Our target is a strain normal to the plane of 0.813 % for SrZrAg2Sn2 (R3m), with a tolerance of 0.200 %. The setting we vary is the biaxial strain in the (0001) plane, and each run uses AM05 in SIESTA. Calculations are available only at the following settings: -1.6, -0.8, +0.8 and +1.6 %.

At +0.8 %, the first calculation gives -0.865 %. The current value is too low. Since a crystal that is stretched in a plane usually gets thinner across it, the next setting has to lie on the side that corrects this, which is -1.6 %. It gives 1.828 %. From a straight line through the last two points, the target should lie near -0.70 %. The nearest setting we can use is -0.8 %, and it gives 0.869 %. With that, the target is reached within the tolerance and the workflow stops.